**Determination of the biaxial strain in the (0001) plane yielding a specified density for LaFe3Sn2 (P6/mmm)**

A density of 7.94 g/cm³, within 0.01 g/cm³, was sought for LaFe3Sn2 (P6/mmm) by varying the biaxial strain in the (0001) plane. All runs were performed with MACE-MPA-0 in MACE. No settings other than -0.8, 0, +0.8 and +1.6 % can be used in the calculations.

Initially, a value of 7.84 g/cm³ was obtained at 0 %.

The result up to this point was too low. This, together with the fact that stretching a crystal usually lowers its density, led to −0.8 % being calculated next, and 7.93 g/cm³ was obtained.

The value agrees with the target of 7.94 g/cm³ within the tolerance, and the search was therefore stopped after two runs.